Target: an electron affinity of 4.01 eV ± 0.02 eV for Si (diamond), by adjusting the thickness of a hydrogen-capped film with (001) faces. Calculations: PBEsol, Quantum ESPRESSO 7.5. Runs are only possible at the settings 4.1, 9.5, 14.9 and 20.4 Å.

The search begins at 9.5 Å, with a result of 3.88 eV. The value is too low. With a single point the direction is unclear, so we try 20.4 Å, which gives 4.07 eV. Between 9.5 Å and 20.4 Å lies the target, so we run at 14.9 Å, which gives 4.02 eV. This is within the tolerance, so the search ends.